Screening of crystals of two elements for a target band gap

The search concerns which of 14 crystals of two elements has a band gap of 3.35 eV to within 0.10 eV. Candidates are evaluated one by one using HSE06 in the unnamed plane-wave code. The crystal structures had been relaxed beforehand with PBEsol.

The table below lists the previously known mean atomic mass of each candidate.

| candidate | mean atomic mass (u) |
|---|---|
| MgTe3 (P-42_1m) | 102 |
| Ta2Se5 (Cmmm) | 108 |
| Si4Ge (R3m) | 37 |
| NiPt2 (I4/mmm) | 150 |
| TiO2 (P4_2/mnm) | 27 |
| Nb2O5 (Pmmn) | 38 |
| GeTe (NiAs type) | 100 |
| WS3 (P4/ncc) | 70 |
| GeTe (rock salt) | 100 |
| Nb2Te3 (C2/m) | 114 |
| PbS (rock salt) | 120 |
| Cu3As (Pm-3n) | 66 |
| Y2Se3 (P-3m1) | 83 |
| Si11Ge (P3m1) | 32 |

Among crystals of two elements, a smaller band gap has mostly been found together with a higher mean atomic mass in earlier work. The selection is guided accordingly.

1. The first candidate, Nb2Te3, yields a band gap of 0.00 eV.
2. The result lies below the target, and the next candidate is therefore TiO2, whose mean atomic mass is lower at 27 u. A value of 3.40 eV is obtained.

This result is within the tolerance, so this crystal was identified as the one sought.